Search for a target shear modulus among crystals of space group I4mm

This section searches 12 crystals of space group I4mm for a crystal with a shear modulus of 114.1 GPa, allowing a deviation of 4.0 GPa. Calculations with r2SCAN in the unnamed code are carried out for one candidate after another.

Earlier calculations give the mean nearest-neighbour distance of each candidate, as listed in the following table.

| candidate | mean nearest-neighbour distance (Å) |
|---|---|
| Ta2V2Si4As3P | 2.54 |
| BaSr2CaSb2O | 2.82 |
| Fe2Si3Ge | 2.34 |
| Ti2Al2RhIrRu2 | 2.61 |
| LaGa3Rh | 2.62 |
| Ca4BiPO | 2.59 |
| Ti2NbC2N | 2.13 |
| KNa2AgO2 | 2.20 |
| Ti2V2Si4As3P | 2.53 |
| Ca4BiAsO | 2.63 |
| Ca4BiSbO | 2.71 |
| YSc3InN5 | 2.24 |

Among crystals of space group I4mm, a larger mean nearest-neighbour distance has mostly gone with a lower shear modulus in earlier results, and the search makes use of this.

Starting with YSc3InN5, the search obtains a shear modulus of 136.3 GPa. This is too high, so the next candidate should have a larger mean nearest-neighbour distance: Fe2Si3Ge, with 2.34 Å. It gives 133.1 GPa. The result lies above the target, so the search turns to Ti2V2Si4As3P, whose mean nearest-neighbour distance of 2.53 Å is larger. Its calculated value is 112.0 GPa. That result is within the tolerance, so this is the crystal that was sought.